**Finding the pressure at which ZrHfNbVO8 (I-4) has the desired density**

Calculations with r2SCAN+D3(BJ), run in the unnamed code, are used to find the pressure that gives ZrHfNbVO8 (I-4) a density of 7.208 g/cm³ within 0.010 g/cm³. Only the settings 0, 1.5, 3, 4.5 and 6 GPa are available for runs.

The initial run at 0 GPa gives a value of 7.009 g/cm³.

As pressure raises the density, and the present result is too low, the setting 3 GPa lies on the appropriate side. Its run gives 7.114 g/cm³.

By a linear estimate from the last two runs, the target lies near 5.7 GPa. The closest available setting, 6 GPa, gives 7.215 g/cm³.

This agrees with the target of 7.208 g/cm³ within the tolerance. The search stops.